The question here is what share of P replaced by As brings the density of In4SbP3 (I-42m) to 5.439 g/cm³, within 0.030 g/cm³. Runs with GFN1-xTB in tblite are used to find it. Calculations exist at 0, 33.3, 66.7 and 100 %. Settings in between were not run.

At 33.3 %, the first calculation gives 5.213 g/cm³. Too low so far. A second point is needed to find the direction, and the run at 100 % gives 5.638 g/cm³.

Following a straight line through the two most recent runs, the target would be met at roughly 69 %. At 66.7 %, the nearest setting, the result is 5.436 g/cm³. The result is within the tolerance, so the search stops here.